Our aim was to locate the biaxial strain in the (100) plane at which ZrHf2TiN4 (C2/m) has a strain normal to the plane of 2.4 %, allowing a deviation of 0.2 %, and we did this through a series of PBEsol calculations in VASP 6.6.1. Only the settings -3, -1.5, +1.5 and +3 % were available for runs, and no values between them have been computed.

At +1.5 %, the first calculation returned -1.2 %. The value obtained so far was too low, and since a crystal that is stretched in a plane usually gets thinner across it, the search moved to -1.5 %, which gave 1.3 %.

Drawing a straight line through the two most recent results puts the target near -2.8 %. We therefore chose -3 %, which is as close as the settings allow, and found 2.5 %. The result matches the target of 2.4 % within the tolerance, and with three runs made the search was finished.